Which strain along [0001] under uniaxial stress gives ErSc (WC type) a volume per atom of 26.087 Å³, within 0.030 Å³? Runs with PBEsol in the unnamed plane-wave code are carried out until this is settled. Calculations can be carried out only at the following settings: -1.5, -0.75, 0, +0.75 and +1.5 %.

The run at 0 % serves as a starting point and gives 26.358 Å³.

The value obtained so far is too high. Since stretching a crystal usually gives it more volume, the next run uses -1.5 %, which gives 26.087 Å³.

This result lies within the tolerance of the target, and the search ends here.